We search for the biaxial strain in the (010) plane that brings the density of TiGeO4 (Cmmm) to 5.07 g/cm³. The tolerance is 0.01 g/cm³. All runs use rigid-ion Morse in LAMMPS. Calculations can be done for -0.5, 0, +0.5 and +1 % and for no other setting.

We start at 0 %. The result is 5.14 g/cm³.

So far the result is too high. Since stretching a crystal usually lowers its density, the next run uses +1 %. The result is 5.07 g/cm³. The tolerance is met, so the search ends. It took two runs in total.